Which of 11 crystals of 5 elements has a bulk modulus of 169.05 GPa, within 7.00 GPa? The bulk modulus is calculated with LDA in VASP 6.6.1, one candidate at a time.

From earlier calculations, each candidate has a known formation energy:

| candidate | formation energy (eV/atom) |
|---|---|
| K2SnBiAsS6 (P3) | -0.718 |
| ZrTiSn2S2O4 (I4mm) | -2.189 |
| Ba2ScGaO4F2 (I4/mmm) | -3.375 |
| ZrHfSiGeO8 (I-4m2) | -3.291 |
| BaSrZrTiO6 (Pmm2) | -3.611 |
| Ca2ZrTiS2O4 (I4mm) | -3.071 |
| Hf4TiSi2SnO16 (P-4m2) | -3.382 |
| BaSrHfTiO6 (Pmm2) | -3.665 |
| ScAlGaInO6 (R3) | -2.860 |
| AgAuHgSiTe4 (I-4) | -0.030 |
| ZnCd3TeSe2S (Cm) | -0.528 |

The choice is guided by earlier results for crystals of 5 elements: where the formation energy is higher, the bulk modulus is mostly lower.

1. Starting with ZrTiSn2S2O4 gives 97.15 GPa.
2. Since the result falls short of the target, BaSrZrTiO6 follows, with a lower formation energy of -3.611 eV/atom, and yields 162.78 GPa.

With a result matching 169.05 GPa, this crystal is the one looked for. It took two runs.